## Tuning ZrTiGe2O6 (P4/mmm) to a chosen band gap by varying the pressure

We want to find the pressure that brings the band gap of ZrTiGe2O6 (P4/mmm) to 1.065 eV, give or take 0.009 eV, using LDA in CP2K 2026.2. Runs can be done at 0, 2, 4, 6 and 8 GPa, but not at any setting in between or beyond.

A first calculation at 0 GPa yields 1.044 eV.

The first run used the setting at one end of the range, and its value came out too low. That leaves only settings on one side, so the next run uses 2 GPa. It gives 1.089 eV.

We stop here without a hit. The results for 0 GPa and 2 GPa bracket 1.065 eV, and no setting lies between these two. Neither is within the tolerance. The closer one is 0 GPa, giving 1.044 eV, and a straight-line estimate puts the target at about 0.9 GPa.